## The ionisation energy of Mg2SnBr6 (single layer) and the biaxial strain in its plane needed to hit the target

To see where the ionisation energy of Mg2SnBr6 (single layer) comes to 6.45 eV within 0.01 eV, I varied the biaxial strain in its plane and calculated each case with PBE in SIESTA 5.4.2. Any run I do has to be at one of -1.6, -0.8, 0, +0.8 and +1.6 %, as no other settings are possible.

At -1.6 %, the first result was 6.26 eV. The value from my first run was too low, and that run had used the last setting available in that direction. That left one side only, so I tried -0.8 % and got 6.30 eV. A straight line through the last two runs reaches the target at about +2.20 %. The nearest setting I could use was +1.6 %, and it gave 6.45 eV. That falls within the tolerance, so I did not need further runs. It took three runs in all.